To find the crystal among 9 crystals of four elements whose elastic constant C11 is 67.3 GPa, within 7.0 GPa, the candidates were calculated one by one with MACE at the MACE-MPA-0 level. From earlier calculations, the mean nearest-neighbour distance is available for every candidate, as shown in the following table.

```
candidate,structure,mean nearest-neighbour distance (Å)
TiCd2SnO6,R3,2.04
Mg4SiPbO8,F-43m,1.91
NbSnPb2O6,P4/mmm,2.21
Li2VOsO6,R3,1.93
NaTa2BiO6,Fm-3m,2.18
In6As3P2N,P3m1,2.51
ZnBePb2As4,I-42m,2.43
Mg4PbAs2P2,P4/mmm,2.62
MgTi4CoO8,F-43m,2.00
```

Previous results for crystals of four elements reveal a tendency for a larger mean nearest-neighbour distance to accompany a lower elastic constant C11, and the candidates were chosen with this in mind.

I started with ZnBePb2As4, and its elastic constant C11 comes out as 79.0 GPa.

This is too high, so the next candidate should have a larger mean nearest-neighbour distance: In6As3P2N, with a mean nearest-neighbour distance of 2.51 Å, which gives 91.2 GPa.

Against the rule of thumb, In6As3P2N moved the result further from the target, which shows that the mean nearest-neighbour distance alone does not decide the outcome, and the search goes on. Because the last result is too high, Mg4PbAs2P2 was taken next, as its mean nearest-neighbour distance of 2.62 Å is larger, and the calculation gives 71.4 GPa.

That is within the tolerance, which identifies this crystal as the one being searched for.